Among 11 crystals of four elements, the one with a maximum zone-centre phonon frequency without LO shift of 217.16 cm⁻¹, within 20.00 cm⁻¹, is sought. The maximum zone-centre phonon frequency without LO shift is calculated for one candidate at a time with MACE-MPA-0 in MACE.

For all candidates, the mean atomic mass is available beforehand. The values are listed below.

| candidate | structure | mean atomic mass (u) |
|---|---|---|
| NaScZr2O6 | Amm2 | 34.64 |
| MgCdSn8Se10 | P3m1 | 93.81 |
| HfSi2PbO8 | I-4m2 | 47.49 |
| Fe2SbAsS2 | P-1 | 62.08 |
| CoNiSiS4 | Cm | 39.14 |
| Ba2AlSbO6 | P4/mmm | 51.94 |
| CdHgTeS | P-4m2 | 118.16 |
| Mg3ZnSi2O8 | R-3m | 23.03 |
| Li4CS6O | P31m | 20.68 |
| MnGaFePt | F-43m | 93.90 |
| Li2NbCuO4 | P-6m2 | 29.29 |

Among crystals of four elements, earlier results indicate that the maximum zone-centre phonon frequency without LO shift is mostly lower where the mean atomic mass is higher. This trend was used in selecting candidates.

A first calculation is performed for Li4CS6O and yields a maximum zone-centre phonon frequency without LO shift of 855.68 cm⁻¹.

Since the value is too high, the search moves to a higher mean atomic mass. For MgCdSn8Se10, with 93.81 u, 239.96 cm⁻¹ is obtained.

From a linear estimate, a mean atomic mass of about 96.52 u is expected to give the target. The calculation is therefore performed for MnGaFePt (93.90 u), the closest remaining candidate, giving 221.32 cm⁻¹.

This is within the tolerance of the target, 217.16 cm⁻¹, and this crystal is therefore identified as the one sought. The search ended after three runs.